We have 16 crystals of space group Fmmm. We want one with a Young's modulus of 259.53 GPa, give or take 9.00 GPa. Each candidate is calculated separately with EAM in LAMMPS.

First, the known values. Earlier calculations give each candidate's mean nearest-neighbour distance, as listed here.

| candidate | mean nearest-neighbour distance (Å) |
|---|---|
| TaW6 | 2.74 |
| AlW6 | 2.73 |
| TiMo4 | 2.72 |
| Fe4Ni | 2.44 |
| Ta6W | 2.81 |
| Fe5Co2 | 2.46 |
| Ta2Mo | 2.79 |
| Ag2Mo5 | 2.72 |
| WMo6 | 2.73 |
| TiW6 | 2.73 |
| Fe2Co3Pt3 | 2.58 |
| TiW4 | 2.73 |
| W4Mo3 | 2.74 |
| W5Mo2 | 2.74 |
| Ti2W5 | 2.73 |
| Fe2Co3Ni3 | 2.51 |

For crystals of space group Fmmm, a larger mean nearest-neighbour distance mostly goes with a higher Young's modulus. That is what earlier results show. So it guides which candidate we pick.

1. Take Fe5Co2 first. It gives 192.84 GPa.
2. The value is below the target. Next comes a crystal with a larger mean nearest-neighbour distance: Fe2Co3Pt3, at 2.58 Å. Its result is 147.48 GPa.
3. The rule of thumb fails for Fe2Co3Pt3. Its result is further from the target. The mean nearest-neighbour distance is only part of the picture. We fell short. So we pick TaW6, which has a larger mean nearest-neighbour distance of 2.74 Å. The result is 362.66 GPa.
4. Too high. We move to TiMo4, whose mean nearest-neighbour distance is smaller at 2.72 Å. That gives 258.47 GPa.

This meets 259.53 GPa within the tolerance. So the search has found its crystal.